The question for TiO2 (Pbca) is which biaxial strain in the (010) plane puts its volume per atom at 10.850 Å³, allowing 0.010 Å³ either way. We find out with PBE calculations in Quantum ESPRESSO. The settings available for the runs were -0.8, 0, +0.8 and +1.6 %, and no others.

We start at +1.6 %, which gives 11.108 Å³. The value so far is too high. Since stretching a crystal usually gives it more volume, the next setting should lie on the side that corrects this, so we try +0.8 %, which gives 11.023 Å³. From the last two runs, a linear estimate gives about -0.83 %. We take the nearest available setting, -0.8 %, and obtain 10.855 Å³. With this result inside the tolerance, we can stop the search.